Which strain along [001] under uniaxial stress gives MgO2 (Pa-3) a density of 3.33 g/cm³ within 0.01 g/cm³? Calculations with AM05 in VASP answer this. Only -3, -1.5, 0, +1.5 and +3 % can be used as settings for the runs.

The search begins at +1.5 %, with a result of 3.25 g/cm³.

Because stretching a crystal usually lowers its density, a value that is too low points to 0 % as the next setting. That run gives 3.28 g/cm³.

The last two runs, joined by a straight line, point to about -2.5 %. At -3 %, the nearest setting available, the result is 3.33 g/cm³.

This is within the tolerance, so the search ends after three runs.